It was to be found at which strain along [0001] under uniaxial stress the density of MgZn2CdS4 (P3m1) comes to 3.87 g/cm³, within 0.01 g/cm³. For this, calculations were run with PBEsol in the unnamed code. Runs can only be carried out at the following settings: -3, -1.5, 0, +1.5 and +3 %.

The first run, at +3 %, gave 3.80 g/cm³.

The run so far gave a value that is too low, and stretching a crystal usually lowers its density. This points towards 0 %, which was run next and gave 3.85 g/cm³.

A linear estimate from the last two runs puts the target at about −1.2 %, so the nearest setting available, −1.5 %, was used next. It gave 3.87 g/cm³.

This lies within the tolerance, and the search was stopped after three runs.